# Biaxial strain in the (100) plane as a means of setting the band gap of Ca2SiO4 (I4/mmm)

This page records a search for the biaxial strain in the (100) plane that brings the band gap of Ca2SiO4 (I4/mmm) to 6.118 eV (tolerance 0.008 eV), using HSE06 as implemented in the unnamed plane-wave code. The available settings are limited to -1, 0, +1 and +2 %.

The search begins at +1 %, where the result is 6.103 eV. The result lies too low, and one run alone does not indicate the direction of change. A second calculation at 0 % yields 6.145 eV. The results for 0 % and +1 %, which are neighbours among the available settings, lie on opposite sides of 6.118 eV, and neither is within the tolerance. The closest result is that of +1 %, namely 6.103 eV. Drawing a straight line between the two results, the target is met at about +0.6 %.